The search covers 11 crystals of space group R-3m, with the goal of a density of 3.401 g/cm³ within 0.200 g/cm³. One candidate at a time is calculated with PBE+D4, run in VASP 6.6.1.

The mean atomic mass of each candidate is known beforehand and appears in the table below.

| candidate | mean atomic mass (u) |
|---|---|
| Bi2Te3 | 160.15 |
| Sb2Te3 | 125.26 |
| Mg3ZnO4 | 25.29 |
| AgHF2 | 36.72 |
| Sb | 121.76 |
| NaInO2 | 42.45 |
| NaHF2 | 15.50 |
| CuCl2 | 44.82 |
| Bi2Se3 | 130.97 |
| Sb2TeSe2 | 105.81 |
| Bi2Te2Se | 150.43 |

Among crystals of space group R-3m, a higher mean atomic mass has mostly gone together with a higher density in earlier results, and the search uses this as a guide. We begin with Sb, for which the calculation gives 6.811 g/cm³. The result lies above the target, so the next choice is Mg3ZnO4, with a lower mean atomic mass of 25.29 u. This gives 4.408 g/cm³. Since the last result is too high, NaHF2 is chosen next for its lower mean atomic mass of 15.50 u. The calculation gives 2.115 g/cm³. The closest that any computed crystal came was 4.408 g/cm³, for Mg3ZnO4. The earlier results and the search rule suggest that a crystal meeting the target of 3.401 g/cm³ would have a mean atomic mass between 15.50 u and 25.29 u. As no untried candidate lies between these two values, the search ends at this point with no crystal found.